**HfS2 (CdI2 type): adjusting pressure to reach a given band gap**

The aim is to find the pressure at which HfS2 (CdI2 type) has a band gap of 1.5 eV to within 0.1 eV, using G0W0@PBE in ABINIT. Before the calculations, the structures were relaxed using HSE06+D3. Only 0, 2, 4 and 8 GPa can be used as settings for the runs.

A first calculation at 0 GPa yields 2.2 eV. Starting from an extreme setting gave a value above the target. That leaves only the settings on one side, and 4 GPa comes next, at 1.5 eV. This is close enough to 1.5 eV, and the search ends after two runs.